Here the question is at which strain along [0001] under uniaxial stress the minimum direct gap of Mg6ZnS7 (R-3m) comes to 2.154 eV (within 0.004 eV). Calculations with PBE in CP2K provide the answer. Runs are available at -1.5, -0.75, 0, +0.75 and +1.5 % and at no other settings.

The first run, at 0 %, gives 2.145 eV. Since the result is too low and one run alone does not show the direction, a second run followed at +1.5 %. It yields 2.101 eV.

This was a step in the wrong direction. Going to the other side instead, at −0.75 %, gives 2.165 eV. No available setting meets the tolerance. The target of 2.154 eV lies between the results for the neighbouring settings −0.75 % and 0 %, but neither is close enough. The nearer of the two is 0 %, at 2.145 eV, and a straight line between the two results reaches the target at about −0.34 %.